Screening cadmium-doped crystals for a target change in volume per atom

A search was undertaken among 12 cadmium-doped crystals for a change in volume per atom of 2.80 %, within 0.20 %. Candidates are treated individually, with r2SCAN in VASP 6.6.1. The distance to the site's neighbours of each candidate is known from earlier calculations and is listed below.

| candidate | crystal structure | defect | mean distance to neighbours (Å) |
|---|---|---|---|
| Li2WSnO6 | R3 | Cd-doped, cell of 40 atoms | 2.151 |
| GaB2As3 | P3m1 | Cd-doped, cell of 48 atoms | 2.474 |
| GaIn4As5 | R3m | Cd-doped, cell of 30 atoms | 2.624 |
| BAs | zinc blende | Cd-doped, cell of 54 atoms | 2.392 |
| CsAl3 | I-4m2 | Cd-doped, cell of 24 atoms | 2.716 |
| Al4GeO8 | C2/m | Cd-doped, cell of 26 atoms | 2.179 |
| AlInSbP | P3m1 | Cd-doped, cell of 36 atoms | 2.678 |
| CaCuP | P6_3/mmc | Cd-doped, cell of 24 atoms | 2.473 |
| GaInTe2 | I4/mcm | Cd-doped, cell of 32 atoms | 2.844 |
| Zn4HgTe5 | I-4 | Cd-doped, cell of 40 atoms | 2.822 |
| InAlSb2 | R3m | Cd-doped, cell of 28 atoms | 2.814 |
| Al4C3 | R-3m | Cd-doped, cell of 28 atoms | 2.313 |

The choice among the candidates draws on earlier results for cadmium-doped crystals, in which those with a larger distance to the site's neighbours mostly have a smaller change in volume per atom.

The search started from Cd-doped CaCuP, for which the calculated change in volume per atom is 3.13 %.

Since the value exceeds the target, the next candidate was chosen with a larger distance to the site's neighbours. This is Cd-doped GaIn4As5, at 2.624 Å, and the result was -0.29 %.

From a linear estimate through the last two points, a distance to the site's neighbours of about 2.488 Å is expected to meet the target. Cd-doped GaB2As3, with 2.474 Å, lies closest, and it gave 2.81 %.

As this agrees with the target of 2.80 %, the crystal in question is the one sought, found after three runs.